This section looks for a crystal among 12 crystals of two elements whose volume per atom is 22.362 Å³, give or take 0.600 Å³. Candidates are calculated one by one with revPBE in ABINIT 10.8.3. Each candidate's mean atomic mass is known in advance, as the following table shows.

```
candidate     structure  mean atomic mass (u)
CaSi2              R-3m                 32.08
HfO2           P4_2/nmc                 70.16
Mg3Sb2            P-3m1                 63.29
HfO2           fluorite                 70.16
TiO2           fluorite                 26.62
MgPd          CsCl type                 65.36
ScZr3        Cu3Au type                 79.66
Li2S       antifluorite                 15.31
CaSi2         CdI2 type                 32.08
SiO2             rutile                 20.03
Si3C5             P-43m                 18.04
SiC         zinc blende                 20.05
```

For crystals of two elements, a higher mean atomic mass has mostly gone along with a larger volume per atom in earlier results. That trend guides which candidate to try. The search opens with Mg3Sb2, and its volume per atom is 27.282 Å³. That is too high, so we turn to a crystal with a lower mean atomic mass: CaSi2 (CdI2 type), whose mean atomic mass is 32.08 u. It gives 21.944 Å³. This is the crystal we were looking for, so the search stops here.